We look for the biaxial strain in the (100) plane at which KCrO2 (C2/m) has a strain normal to the plane of −0.8 %, within 0.2 %. The runs use PBEsol in GPAW 26.7.0. The set of settings for which results can be obtained is limited to -2, -1, +1 and +2 %.

First run: −1 %, result 0.9 %.

The value so far is too high. Since a crystal that is stretched in a plane usually gets thinner across it, the next run uses +1 %. It gives −0.9 %.

With −0.9 % at +1 %, the condition is fulfilled after two runs.

Interpolation between the runs gives about +0.89 % for exactly −0.8 %.